Here the task is to find, among 10 crystals of space group Pnc2, a crystal whose band gap is 2.425 eV, with a tolerance of 0.100 eV. Each candidate is calculated separately with PBEsol, running GPAW. I start from the formation energy of the candidates, which is known from earlier calculations:

```
candidate  formation energy (eV/atom)
TiNbO4                        -2.8444
CsAlSiO4                      -2.6982
TiGeO4                        -2.4030
HfSnO4                        -2.6196
NbMnC                         -0.2159
SnSiO4                        -2.1210
Sc2TaNbO8                     -3.1317
GeSnO4                        -1.7070
ZnWSe4                        -0.1972
CdWSe4                        -0.1798
```

Within crystals of space group Pnc2, earlier results point to a trend: the formation energy and the band gap mostly move in opposite directions. I choose the next candidate with this in mind.

For Sc2TaNbO8, the first candidate, I find 2.943 eV. Too high, then. I move to CsAlSiO4, whose formation energy is higher at -2.6982 eV/atom, and get 3.831 eV. This goes against the rule of thumb: CsAlSiO4 takes me further from the target. So the formation energy is not the whole story, and I keep going. Since the value lies above the target, I choose a crystal with a higher formation energy. This is GeSnO4 (-1.7070 eV/atom), which gives 1.335 eV. A straight line through the last two results puts the target at a formation energy of about -2.1399 eV/atom. Of the crystals left, SnSiO4 comes nearest, at -2.1210 eV/atom, and it gives 2.455 eV. That meets the target 2.425 eV within the tolerance, so the search ends with this crystal.